## Finding the pressure that gives Cs2Pb2I3Cl3 (P-4m2) a chosen volume per atom

We want to find the pressure at which Cs2Pb2I3Cl3 (P-4m2) has a volume per atom of 36.7 Å³, with a tolerance of 0.4 Å³. To do this, we run PBE calculations in VASP at several settings. Runs were not possible at arbitrary settings. We could use 0, 1.5, 3 and 6 GPa and no others.

A first run at 0 GPa returns 45.5 Å³. The result so far is too high. Since pressure lowers the volume per atom, the next setting should lie on the side that corrects this, so we ran 1.5 GPa, which gave 42.2 Å³. Drawing a straight line through the last two results, we expect the target near 4.0 GPa. We take the closest setting we can, 3 GPa, and get 39.9 Å³. Assuming the result changes linearly through the last two runs, the target lies at about 5.1 GPa. Using the nearest possible setting, 6 GPa, we obtain 36.7 Å³. The value is within the tolerance, which completes the search after four runs.